The task is to find which of 13 crystals that contain antimony has a transverse speed of sound of 1.9 km/s, within 0.1 km/s. The transverse speed of sound is calculated for one candidate at a time, with SevenNet-0 in SevenNet.

The following table gives the mean atomic mass of each candidate, known beforehand.

\begin{tabular}{lrr}
\hline
candidate & structure & mean atomic mass (u) \\
\hline
ScGeSbTe4 & Cccm & 107 \\
GaSbO4 & P3\_121 & 43 \\
Al3GaSbAs2P & Pm & 57 \\
Al4SbAs2P & P3m1 & 51 \\
GaInSb2 & P3m1 & 107 \\
YNiSb & half-Heusler & 90 \\
NiSnSb2 & R3m & 105 \\
ScFeBiSbO6 & R3 & 53 \\
Y3Ga2Ir2Sb2 & C2/m & 115 \\
La2TaSbO8 & Cm & 59 \\
Bi4SbIO4 & C2/m & 115 \\
SiSbAsO7 & P6\_3 & 34 \\
ZrNi2Sb & P6\_3/mmc & 83 \\
\hline
\end{tabular}

The choice of candidates is guided by earlier results. For crystals that contain antimony, those with a higher mean atomic mass mostly have a lower transverse speed of sound. The search starts with NiSnSb2. The result is 1.0 km/s. This result is too low. A crystal with a lower mean atomic mass is therefore next. This is Al3GaSbAs2P, with a mean atomic mass of 57 u. It gives 2.7 km/s. A linear estimate gives about 80 u for the mean atomic mass. Among the remaining crystals, ZrNi2Sb at 83 u is nearest. It gives 1.9 km/s. The tolerance is met. The search ends after three runs.